Using GFN1-xTB in tblite, I searched for the strain along [1-100] under uniaxial stress at which B2PN (P3m1) has a transverse strain of 0.065 %, with a tolerance of 0.010 %. Only a fixed set of settings was available for the calculations, namely -1, -0.5, +0.5 and +1 %, so the answer has to be one of these.

I started at +0.5 %, which gives -0.070 %. It is known that a crystal that is stretched in one direction usually shrinks across it. As the result up to this point was too low, this pointed towards -1 %, which gave 0.146 %. The last two runs, joined by a straight line, point to about -0.44 %. At -0.5 %, the closest setting to that, the value is 0.072 %. Since this is within the tolerance, the search stopped at this point, having taken three runs.

For reference, every run is summarised in the following table in the order it was performed.

| strain (%) | transverse strain (%) |
|---|---|
| 0.5 | -0.070 |
| -1 | 0.146 |
| -0.5 | 0.072 |